Number of layers needed for a chosen energy above the bulk in PtAsBr (P3m1)

Which number of layers brings the energy above the bulk of PtAsBr (P3m1) to 0.495 J/m²? We accept results within 0.004 J/m². Each run is done with VASP at the PBE+D3(BJ) level. Runs are only possible at 1, 2, 3 and 4 layers.

The first run, at 1 layer, gives 0.421 J/m².

Run one sat at the edge of the available settings. The value it gave was too low. So the search can only move one way from here. Next up is 3 layers, which gives 0.498 J/m².

The result falls within the tolerance. The search is done, with two runs in total.